Search among crystals that contain tin for a crystal with a given elastic constant C12

Among 10 crystals that contain tin, a crystal with an elastic constant C12 of 49.79 GPa, within 2.00 GPa, was sought. Candidates were calculated one after another using PET-OMat-S+D3(BJ) in UPET. Earlier calculations had already given volume per atom for every candidate. These values are listed below.

| candidate | structure | volume per atom (Å³) |
|---|---|---|
| Li2WSnO6 | R3 | 10.598 |
| Pt2SnS6 | P-3m1 | 18.958 |
| Si7SnC8 | R3m | 10.923 |
| TiSn2S6 | P-3m1 | 21.353 |
| HfSnS4 | P3m1 | 22.244 |
| Sn4Se3S5 | P3m1 | 23.829 |
| HgSnS3 | R-3 | 22.645 |
| ZrSn2Se2S4 | P3m1 | 23.247 |
| Si7SnC8 | P3m1 | 10.931 |
| TiSn2Se3S3 | P3m1 | 22.747 |

For crystals that contain tin, earlier results indicated that elastic constant C12 mostly fell as volume per atom rose, with a larger volume per atom giving a lower elastic constant C12. Candidates were chosen accordingly.

The search began with HfSnS4, whose elastic constant C12 came out as 36.47 GPa. Since the last result fell short of the target, Pt2SnS6 was tried next, as its volume per atom of 18.958 Å³ was smaller. It gave 51.03 GPa. This crystal was within the tolerance of the target, and the search ended after two runs.